This search runs through 17 crystals of space group Pmn2_1 to find a minimum direct gap of 2.28 eV, allowing 0.10 eV. Calculations with PBEsol in the unnamed code are done for one crystal at a time. Earlier calculations provide the following mean nearest-neighbour distance for the candidates.

```
candidate	mean nearest-neighbour distance (Å)
ZnBeSe2	2.27
CdSO4	1.61
Ag3PS4	2.22
Ga2AsP	2.38
SiGeO4	1.81
Li3PO4	1.69
ZnCdSe2	2.49
Al2SbAs	2.51
GaAlAs2	2.45
HgSO4	1.61
YTaO4	1.94
ScGaO3	1.96
YScO3	2.16
CdCu2SiS4	2.22
BaCaH4	2.38
Li2ZnSiS4	2.21
GaAlN2	1.90
```

In earlier results for crystals of space group Pmn2_1, the mean nearest-neighbour distance and the minimum direct gap mostly move in opposite directions: a larger mean nearest-neighbour distance comes with a smaller minimum direct gap. The search uses this.

For the first candidate, Ag3PS4, the calculated minimum direct gap is 0.98 eV.

A value below the target calls for a smaller mean nearest-neighbour distance. The choice is YTaO4, whose mean nearest-neighbour distance is 1.94 Å, and its result is 4.55 eV.

A straight line through the last two results puts the target at a mean nearest-neighbour distance of about 2.12 Å. Of the remaining candidates, YScO3 is nearest, with 2.16 Å. It gives 2.24 eV.

This crystal is the one sought, and the search ends.